**Choosing the biaxial strain in the (0001) plane for a wanted effective electron mass of Mo4Se7S (P3m1)**

Target: an effective electron mass of 0.55 mₑ for Mo4Se7S (P3m1), within 0.01 mₑ. The biaxial strain in the (0001) plane is varied in PBE+D3(BJ) runs with VASP 6.6.1. Settings are limited to -1.6, -0.8, 0 and +1.6 %.

The first run, at 0 %, gives 0.59 mₑ.

That is too high, and one run does not show which way to go, so a second run follows at -0.8 %: 0.55 mₑ.

The target, 0.55 mₑ, is reached within tolerance, so the search ends here after two runs.